Locating a crystal with a given shear modulus among crystals of space group I-4m2

Here the search runs over 11 crystals of space group I-4m2, seeking a shear modulus of 56.37 GPa within 1.00 GPa. We compute one candidate at a time, with EAM in LAMMPS 22 Jul 2025.

The volume per atom of each candidate is known from earlier calculations and is listed below.

| candidate | volume per atom (Å³) |
|---|---|
| NiCu2Ag | 13.3 |
| AlCu2Pt | 13.1 |
| CoNi2Pd | 12.1 |
| FeCoPt2 | 12.8 |
| Ni2AuPd | 13.6 |
| FeCoNi2 | 11.1 |
| CoNiPt2 | 12.8 |
| CoNi2Cu | 11.2 |
| FeCoPd2 | 13.2 |
| CoCuPt2 | 12.8 |
| Cu2AgPt | 13.6 |

Among crystals of space group I-4m2, a larger volume per atom has mostly gone together with a lower shear modulus in earlier results, and we use this to choose.

The first candidate is AlCu2Pt, with a shear modulus of 36.36 GPa. To bring the value up, we pick CoNi2Pd, whose volume per atom of 12.1 Å³ is smaller. This yields 56.91 GPa. That matches 56.37 GPa within the tolerance, so this crystal is the one sought, found after two runs.